## Finding a crystal with a given elastic constant C11 among crystals of space group P3m1

The aim is to identify, among 10 crystals of space group P3m1, one with an elastic constant C11 of 380.56 GPa (within 20.00 GPa), calculating candidates one after another with PBEsol in VASP. For reference, the table below lists the mean nearest-neighbour distance of all candidates, taken from earlier calculations.

| candidate | mean nearest-neighbour distance (Å) |
|---|---|
| HfNbCN | 2.254 |
| Si3PbC4 | 1.915 |
| B3P2N | 1.768 |
| TiWC | 2.104 |
| MgSiAs2 | 2.381 |
| MgZnCd4S6 | 2.454 |
| Al3BAs2P2 | 2.251 |
| In2NiCu2Au | 2.624 |
| ScAl2InN4 | 1.965 |
| MgHgS2 | 2.479 |

Since, for crystals of space group P3m1, a larger mean nearest-neighbour distance has mostly been found together with a lower elastic constant C11, this trend served as a guide for the choice.

1. For MgSiAs2, the first candidate, the result is 63.78 GPa.
2. Since the value falls short, a candidate with a smaller mean nearest-neighbour distance comes next. That is Si3PbC4 (1.915 Å), which gives 373.35 GPa.

The search thus ends with this crystal, which meets the target within the tolerance.